Among 13 crystals that contain gallium, the aim is a band gap of 1.31 eV (tolerance 0.05 eV). Candidates are calculated one by one using LDA in VASP 6.6.1.

Earlier calculations give the mean nearest-neighbour distance of each candidate:

| candidate | mean nearest-neighbour distance (Å) |
|---|---|
| GaInAg2Te4 (I-42m) | 2.67 |
| Ga6Sb2As3P (Pmm2) | 2.46 |
| GaInSe2 (P-3m1) | 2.53 |
| GaIn5As2P4 (Pm) | 2.48 |
| ScAlGa2N4 (Pm) | 1.92 |
| Ga2IrRu (P4/mmm) | 2.57 |
| Ga4TeSe2S (P3m1) | 2.43 |
| GaBSb2 (P3m1) | 2.36 |
| Al2Ga3As2P3 (R3m) | 2.37 |
| LaGa2Ni (Cmmm) | 2.58 |
| YScGa2N4 (P2/m) | 2.17 |
| GaAlAs2 (Pmn2_1) | 2.43 |
| Nb3Al2GaN8 (Pm) | 1.86 |

Guided by earlier results for crystals that contain gallium, in which the band gap is mostly smaller where the mean nearest-neighbour distance is larger, the search proceeds accordingly.

We start with GaIn5As2P4, which gives 0.20 eV.

Too low: the next candidate needs a smaller mean nearest-neighbour distance. YScGa2N4, at 2.17 Å, yields 1.29 eV.

No further candidates need to be examined, since this crystal meets the tolerance.